**Fe2Co (Fmmm): determination of the biaxial strain in the (010) plane that yields a specified volume per atom**

At which biaxial strain in the (010) plane does Fe2Co (Fmmm) attain a volume per atom of 11.50 Å³, within 0.02 Å³? The question was addressed by a series of MEAM calculations in LAMMPS. Only the settings -1.5, -0.75, 0, +0.75 and +1.5 % can be used for the runs.

Starting at −0.75 % gave 11.40 Å³. Because stretching a crystal usually gives it more volume, a result that is too low indicates on which side the next setting lies. 0 % was therefore run, giving 11.51 Å³.

With this result inside the tolerance, the search was concluded after two runs. An exact value of 11.50 Å³ would be expected at approximately −0.068 %, by interpolation between the runs.